At which biaxial strain in the (001) plane does the volume per atom of NaCuO (I4/mmm) come to 14.13 Å³, within 0.03 Å³? We determine this with LDA in SIESTA 5.4.2. Calculations are possible at -1, 0, +1 and +2 % and at no intermediate or further settings.

We start at +2 % and obtain 14.59 Å³. So far the result is too high, and stretching a crystal usually gives it more volume. The search therefore continues with +1 % and obtains 14.37 Å³. A straight line through the last two runs reaches the target at about -0.1 %. The nearest available setting is 0 %, and it gives 14.15 Å³. This is close enough to the target of 14.13 Å³, which ends the search after three runs.